We ask at which biaxial strain in the (001) plane the density of Na2CO3 (C2/m) reaches 2.51 g/cm³, within 0.01 g/cm³. We answer this with PBE calculations in VASP. Calculations are available only at -2.4, -1.2, 0, +1.2 and +2.4 %.

We start at 0 %. This gives 2.45 g/cm³. The current result is too low. It is known that stretching a crystal usually lowers its density. This points to -1.2 %, which yields 2.48 g/cm³. We draw a straight line through the last two results. It reaches the target at about -2.4 %. At -2.4 %, the nearest option, we obtain 2.51 g/cm³. This is within the tolerance, so no further run is needed.

The following table records each run in the sequence in which it was carried out.

```
strain (%)  density (g/cm³)
0                      2.45
-1.2                   2.48
-2.4                   2.51
```